Using PBEsol in GPAW, we look for the biaxial strain in the (001) plane at which Si3GeC2 (Cm) has a mean nearest-neighbour distance of 1.9816 Å, give or take 0.0005 Å. In this workflow the setting can take the values -0.75, 0, +0.75 and +1.5 % and nothing in between.

The search begins with a run at 0 %, which gives 1.9775 Å.

The current value is too low. Since stretching a crystal usually moves its atoms apart, the next setting has to lie on the side that corrects this, which is +1.5 %. It gives 1.9849 Å.

From a straight line through the last two points, the target should lie near +0.83 %. The nearest setting we can use is +0.75 %, and it gives 1.9813 Å.

That is close enough to 1.9816 Å to fall within the tolerance, and the search stops after three runs.